Among 11 crystals of space group Amm2, we seek one whose density is 8.866 g/cm³, within 0.200 g/cm³. Calculations with PET-OMat-S in UPET 0.3.1 check the candidates one at a time.

The table below gives the mean atomic mass of each candidate, which is known in advance.

\begin{tabular}{lr}
\hline
candidate & mean atomic mass (u) \\
\hline
TaNb4W8Mo & 151.4 \\
WGeO5 & 48.1 \\
Ti2TaNi2PdGe3 & 79.8 \\
TiNb5AlRu7 & 89.1 \\
Mo2SiGe3 & 73.0 \\
TaBiSb2O10 & 56.7 \\
Fe3CoNi4B4 & 42.0 \\
FeIrP & 93.0 \\
TiNbCu4 & 65.8 \\
Ni5RhMo2 & 73.5 \\
FePtB2 & 68.1 \\
\hline
\end{tabular}

Among crystals of space group Amm2, a higher mean atomic mass mostly goes with a higher density, according to earlier results. The search uses this to pick the next candidate.

The search begins with WGeO5. The calculation gives 6.131 g/cm³. To bring the value up, we need a higher mean atomic mass. Ti2TaNi2PdGe3 has 79.8 u and gives 8.987 g/cm³. So the search has found its crystal. It took two runs.